Target: a band gap of 0.9 eV, within 0.1 eV, among 8 crystals of space group P6_3mc. Candidates are computed one by one using optB88-vdW in VASP 6.6.1. All crystal structures had been relaxed with PBE+D3(BJ) before these calculations.

Candidates and their mean atomic mass, known beforehand:

| candidate | mean atomic mass (u) |
|---|---|
| SnS2 | 61 |
| GaInS2 | 62 |
| Ga2TeSe | 87 |
| GaInSe2 | 86 |
| MoSeS | 69 |
| In2SeS | 85 |
| GaS | 51 |
| MoTeSe | 101 |

Among crystals of space group P6_3mc, a higher mean atomic mass has mostly gone with a smaller band gap in earlier results. The choice follows this.

1. We start with GaInSe2, which gives 0.3 eV.
2. Since the value is too low, we pick GaInS2 with its lower mean atomic mass (62 u) and obtain 0.9 eV.

That is within tolerance. This crystal is the one looked for, and the search ends.